We search 15 crystals of space group R3m that contain sulfur for one with an effective electron mass of 0.317 mₑ, within 0.030 mₑ, and calculate each candidate in turn with mBJ in VASP. All structures come from a prior relaxation with r2SCAN.

The table below lists the band gap of each candidate from earlier calculations.

```
candidate   band gap (eV)
Zn2HgS3              1.92
Be4CdS5              2.67
Zn4CdS5              3.09
Zn5Se2S3             2.96
InCdAsS              1.20
Zn3BeSeS3            3.73
Na3SbSeS3            2.65
InCdSbS              0.61
Mg4CdS5              3.64
ZnCd4Se2S3           1.96
CdZnS2               2.85
Zn3HgSeS3            2.24
Cd5Se4S              1.95
Zn3CdSeS3            2.99
CdHgS2               1.37
```

Earlier results for crystals of space group R3m that contain sulfur show that those with a larger band gap mostly have a larger effective electron mass. We use this to guide the choice.

First comes Zn5Se2S3, with a result of 0.241 mₑ. This is too low, so we move to a crystal with a larger band gap: Zn4CdS5, with 3.09 eV. It gives 0.289 mₑ. This crystal matches the target of 0.317 mₑ, and the search ends.